# Finding the number of layers that gives SnSeS (P3m1) a chosen minimum direct gap

Using LDA in SIESTA 5.4.2, I searched for the number of layers at which SnSeS (P3m1) has a minimum direct gap of 0.8 eV, with a tolerance of 0.1 eV. The crystal structures had already been relaxed with r2SCAN+D3(BJ) before these calculations were done. The calculations were limited to the settings 1, 2, 3 and 5 layers. Any answer therefore refers to one of these values rather than to a point in between.

Starting at 1 layer gives a value of 1.4 eV.
The first run used the setting at one end of the available range, and the value it gave was too high. This meant that only the settings on one side of it were left to try, so the next run used 2 layers, which gave 1.2 eV.
The change was in the right direction but too small, so a run was made further along at 3 layers, giving 1.1 eV.
This is closer but still short of the target, so I moved further in the same direction to 5 layers, which gives 0.8 eV.
Since this is within the tolerance, the search stopped at this point, having taken four runs.